Search over share of Cu replaced by Pd for Cu3AsP (Pmm2). Target lattice parameter b: 4.1321 Å within 0.0010 Å. Each run is a PBEsol calculation in GPAW 26.7.0. The available settings are 0, 16.7, 66.7, 83.3 and 100 %. No others can be run.

The first run is at 16.7 %. It gives 3.8832 Å. This is too low. One run does not show which way to go, so a second run is made at 83.3 %. It gives 4.1286 Å. The last step went the right way but not far enough. The next run is at 100 %. It gives 4.1322 Å. The value is within the tolerance. The target was 4.1321 Å. Runs made: three runs. Between the runs, interpolation gives about 99.5 % for exactly 4.1321 Å.